### Which of the crystals that contain chlorine meets a set effective hole mass

This search looked for an effective hole mass of 0.9 mₑ, within 0.1 mₑ, among 9 crystals that contain chlorine. The effective hole mass was computed candidate by candidate with LDA in VASP. Structure relaxation had been done earlier with PBE+D3(BJ). For reference, the candidates' minimum direct gaps from earlier calculations were as follows.

| candidate | minimum direct gap (eV) |
|---|---|
| AlAgCl4 (C2/m) | 2.9 |
| CuBiAsCl (R3m) | 0.6 |
| In2NCl (Pmn2_1) | 1.1 |
| Sb2Br3Cl3 (Pm) | 2.8 |
| TiPbCl6 (R3) | 1.9 |
| Ca2CdSnCl8 (P4mm) | 2.2 |
| LuTlAsCl (R3m) | 2.1 |
| Ir2Br3Cl3 (Pm) | 1.1 |
| Bi2PICl2 (Pmn2_1) | 1.0 |

Earlier data on crystals that contain chlorine linked a larger minimum direct gap with a larger effective hole mass in most cases. This relation, limited to crystals that contain chlorine, directed the search.

1. Candidate 1, CuBiAsCl, gave an effective hole mass of 0.7 mₑ.
2. The result lay below the target. The next candidate, Bi2PICl2, had a larger minimum direct gap (1.0 eV) and gave 0.9 mₑ.

With this result inside the tolerance, the crystal was identified and no further candidates were examined. The search used two runs.